The question is which of 9 crystals of space group P4/nmm has a maximum zone-centre phonon frequency without LO shift of 451 cm⁻¹, within 10 cm⁻¹. The maximum zone-centre phonon frequency without LO shift is calculated with PET-MAD-S 1.6+D3(BJ) in UPET, one candidate at a time. Values of the mean nearest-neighbour distance from earlier calculations are available for all candidates and are shown below.

```
candidate  mean nearest-neighbour distance (Å)
SrPbF4                                    2.32
CaPbF4                                    2.27
SrPbH4                                    2.21
SrPbCl4                                   2.82
CuCl                                      2.37
CuBr                                      2.49
BaLiTeF                                   2.71
BaAuTeF                                   2.77
BaPbF4                                    2.38
```

Earlier results for crystals of space group P4/nmm point to a tendency for the maximum zone-centre phonon frequency without LO shift to be lower when the mean nearest-neighbour distance is larger, and the search makes use of this.

The search opens with BaPbF4, for which the result is 426 cm⁻¹. To bring the result up, a crystal with a smaller mean nearest-neighbour distance is needed, and CuCl, with a mean nearest-neighbour distance of 2.37 Å, gives 258 cm⁻¹. For CuCl the result departed from the target against expectation, showing that the mean nearest-neighbour distance is only part of the picture. The search carries on from here. Since the result lies below the target, the next candidate should have a smaller mean nearest-neighbour distance. The crystal SrPbH4, with 2.21 Å, gives 1212 cm⁻¹. By a linear estimate from the last two results, the target corresponds to a mean nearest-neighbour distance near 2.34 Å. The closest remaining candidate is SrPbF4 (2.32 Å), which yields 450 cm⁻¹. The result lies within the allowed deviation from the target, and this crystal ends the search.